Search for the share of Mg replaced by Cd that gives Mg3ZnO4 (Pmmm) the wanted density

Using VASP with r2SCAN, a series of runs for Mg3ZnO4 (Pmmm) was made to locate the share of Mg replaced by Cd that gives a density of 6.84 g/cm³ to within 0.20 g/cm³. Only the settings 0, 33.3, 66.7 and 100 % were accessible in the calculations.

The search begins at 0 %, where the result is 4.48 g/cm³. At the outermost setting the value already fell short of the target, which leaves settings on one side only. Of these, 66.7 % is run next, with a result of 6.74 g/cm³. This lies within the tolerance, so the search ends here.